### Finding the strain along [0001] under uniaxial stress that gives Tb (hcp) a chosen volume per atom

At what strain along [0001] under uniaxial stress does the volume per atom of Tb (hcp) reach 29.305 Å³, within 0.020 Å³? Calculations with PBEsol in VASP 6.6.1 answer this. The available settings are 0, +0.5, +1 and +1.5 %. No others can be computed.

A first calculation at +0.5 % gives 29.148 Å³. Current value: too low. Because stretching a crystal usually gives it more volume, we move to +1.5 %. Result: 29.347 Å³. The runs at +0.5 % and +1.5 % lie on either side of the target. A run at +1 %, between them, gives 29.252 Å³. No available setting works. The results for +1 % and +1.5 % straddle the target of 29.305 Å³, yet neither is within the tolerance. We report +1.5 %, which gives 29.347 Å³. A linear estimate places the target at about +1.28 %.